Ge2BiSb3Te8 (Cm): adjusting pressure to reach a chosen density

We want to find the pressure at which the density of Ge2BiSb3Te8 (Cm) reaches 6.896 g/cm³, within 0.030 g/cm³. To answer this, we run calculations with rev-vdW-DF2 in CP2K. We can only run the calculations at 0, 1, 2, 3 and 4 GPa.

The first run, at 0 GPa, gives 6.468 g/cm³.

So far the result is too low. We know that pressure raises the density. This points to 2 GPa, which yields 6.763 g/cm³.

Drawing a straight line through the last two results, we place the target at about 2.9 GPa. At 3 GPa, the nearest setting we can use, the result is 6.895 g/cm³.

This meets the target of 6.896 g/cm³ within the tolerance, and the search finishes after three runs.

Here are all the runs described above, listed from first to last:

| pressure (GPa) | density (g/cm³) |
|---|---|
| 0 | 6.468 |
| 2 | 6.763 |
| 3 | 6.895 |